Finding the biaxial strain in the (0001) plane that gives WMo3Te6Se2 (P3m1) a chosen strain normal to the plane

Our task concerns WMo3Te6Se2 (P3m1). We look for the biaxial strain in the (0001) plane at which its strain normal to the plane is -0.553 %, within 0.100 %. The calculations use r2SCAN+rVV10 and run in the unnamed plane-wave code. Only the following settings can be chosen for a run: -2.4, -1.2, +1.2 and +2.4 %.

At -2.4 %, the first calculation yields 1.233 %. The current value is too high. Here the physics helps, since a crystal that is stretched in a plane usually gets thinner across it. The next setting is therefore +1.2 %. It gives -0.585 %. The result is close enough to the target of -0.553 %. We can stop the search now. For a finer answer, interpolate between the runs. This gives about +1.14 % for exactly -0.553 %.